Selection of a crystal with a given band gap from crystals that contain mercury

A band gap of 0.258 eV, within 0.020 eV, is looked for among 9 crystals that contain mercury. Candidates are calculated singly with RPBE+D3 in GPAW 26.7.0. All structures had been relaxed beforehand, with PBE.

The table below gives the known mean atomic mass of every candidate.

\begin{tabular}{lr}
\hline
candidate & mean atomic mass (u) \\
\hline
ZnCd2HgTe2Se2 (Pc) & 113.0 \\
RbHg2BO3F2 (R32) & 64.8 \\
MgHgSe2 (P6\_3mc) & 95.7 \\
InHg (R-3m) & 157.7 \\
ZnHgTeSe (Pmm2) & 118.1 \\
CdHgTeSe (Pmm2) & 129.9 \\
ZnCdHgTe3 (P3m1) & 126.9 \\
MgHgTeSe (Pmm2) & 107.9 \\
CdHgTeSe (R3m) & 129.9 \\
\hline
\end{tabular}

Earlier results for crystals that contain mercury show that those with a higher mean atomic mass mostly have a smaller band gap. This was used to guide the choice of candidates. A first calculation for ZnHgTeSe yields 0.000 eV. Too low a value is found, so the search moves to a lower mean atomic mass. For MgHgSe2, with 95.7 u, 0.455 eV is obtained. Following a straight line through the last two results, a mean atomic mass of about 105.4 u should fit. MgHgTeSe, with 107.9 u, is the nearest remaining and gives 0.571 eV. The rule of thumb is not followed by MgHgTeSe, whose result lies further from the target. Other factors than the mean atomic mass must play a part, and the search is continued. Since the value is too high, a higher mean atomic mass is looked for. ZnCd2HgTe2Se2 (113.0 u) is chosen and gives 0.253 eV. The target of 0.258 eV is met within the tolerance, so this crystal is the one that was looked for.